# Search for a target electronic permittivity among crystals that contain arsenic

Using r2SCAN in the unnamed code, I went through 14 crystals that contain arsenic one at a time to find one with an electronic permittivity of 8.37, allowing 0.30.

The band gap of each candidate was already known from earlier calculations:

```
candidate     structure  band gap (eV)
Al3In2AsP4          R3m            1.7
MgGeAsP      I2_12_12_1            1.6
NbAsO4              P-1            2.6
Zr2As3PS12           Pm            1.4
B2AsP                Cm            1.2
Tl3AsS3             R3m            1.3
RbAsF6              R-3            6.6
Al3CuAs2Se2       P-4m2            1.4
LaAsO4         I4_1/amd            4.9
Ga3AsP2O12           C2            4.7
AlGaIn2AsP3        Pmm2            1.5
AlGa2AsP2          P3m1            1.6
Al3AsP2            P3m1            1.7
Al2AsP            F-43m            1.8
```

I relied on a trend seen in earlier results for crystals that contain arsenic: a larger band gap mostly came with a lower electronic permittivity. The first candidate was AlGaIn2AsP3, and its electronic permittivity came out as 9.36. Since the value was too high, I went for Al2AsP, with a larger band gap of 1.8 eV. It came out at 7.75. That was too low, so I took a crystal with a smaller band gap next: MgGeAsP, with a band gap of 1.6 eV. It gave 9.14. The result was above the target, so the next candidate needed a larger band gap. I chose Al3In2AsP4 (1.7 eV), which gave 8.30. The result was within the tolerance, so the search among the crystals ended here after four runs.